In search of the right biaxial strain in the (010) plane: the minimum direct gap of Y2SiGeO7 (Cm)

At which biaxial strain in the (010) plane does the minimum direct gap of Y2SiGeO7 (Cm) reach 4.365 eV, within 0.007 eV? Calculations with PBE in GPAW are used to answer this question. Calculations are available only at the following settings: -1.5, -0.75, 0, +0.75 and +1.5 %.

The search begins at 0 %, where the result is 4.444 eV. Too high, then, though one run cannot tell which way to adjust. A second run at +0.75 % produces 4.406 eV. On a linear estimate from the last two runs, the target lies near +1.56 %. The nearest setting on offer is +1.5 %, with a result of 4.361 eV. With this result inside the tolerance, the search is complete after three runs.